Searching crystals of space group P4mm for a given elastic constant C33

The search covers 11 crystals of space group P4mm, looking for an elastic constant C33 of 449 GPa give or take 20 GPa. Each candidate is calculated in turn, with PET-MAD-S 1.6 in UPET. Values of volume per atom for the candidates come from earlier calculations and are given below.

```json
[
  {"candidate": "BaPd2CS", "volume per atom (Å³)": 18.81},
  {"candidate": "NaSr2SiBr", "volume per atom (Å³)": 42.90},
  {"candidate": "NaSr2SiCl", "volume per atom (Å³)": 42.26},
  {"candidate": "Rb2Mg2SbP", "volume per atom (Å³)": 30.16},
  {"candidate": "NaSr2SiI", "volume per atom (Å³)": 42.10},
  {"candidate": "LaB5C", "volume per atom (Å³)": 9.89},
  {"candidate": "MgV3Cu3Pd", "volume per atom (Å³)": 13.55},
  {"candidate": "Ta2Mo2Si7Ge", "volume per atom (Å³)": 13.95},
  {"candidate": "Nb2CuAg", "volume per atom (Å³)": 16.49},
  {"candidate": "BaZn2AsP", "volume per atom (Å³)": 26.01},
  {"candidate": "La2Ga4Pd3Ir", "volume per atom (Å³)": 19.41}
]
```

In earlier results for crystals of space group P4mm, the elastic constant C33 was mostly lower where the volume per atom was larger. This rule, limited to crystals of space group P4mm, informs the selection.

1. Starting with La2Ga4Pd3Ir, the result is 145 GPa.
2. Since the value is too low, LaB5C is chosen for its smaller volume per atom of 9.89 Å³. Its result is 443 GPa.

Having found the crystal that meets the target, the search stops after two runs.